# Finding the thickness of a film with (111) faces that gives Cs2GeCl6 (Fm-3m) a chosen electron affinity

Here the thickness of a film with (111) faces serves as the setting to be tuned. The goal is an electron affinity of 4.23 eV for Cs2GeCl6 (Fm-3m), within 0.02 eV, as calculated with PBE in PySCF. Before these calculations, all structures were relaxed with LDA. The calculations are available only at the following settings: 5.7, 11.4, 17.1 and 22.8 Å.

The initial setting is 17.1 Å. It gives 4.29 eV. The value exceeds the target. A second setting, 11.4 Å, is tried to see how the result responds. It gives 4.22 eV. This value is within the tolerance. The search ends after two runs.